For GeO2 (rutile) I looked for the biaxial strain in the (001) plane that gives a mean nearest-neighbour distance of 1.84 Å, accepting a deviation of up to 0.01 Å. The calculations were done with rigid-ion Morse in LAMMPS 22 Jul 2025. The settings open to me are -3.6, -2.4, -1.2 and 0 %. Nothing in between can be run.

My first setting was 0 %, which gives 1.90 Å. Status: the value is too high. From physics, stretching a crystal usually moves its atoms apart. I therefore ran -2.4 % next, which returned 1.84 Å. This is close enough to the target of 1.84 Å, and the search ends after two runs.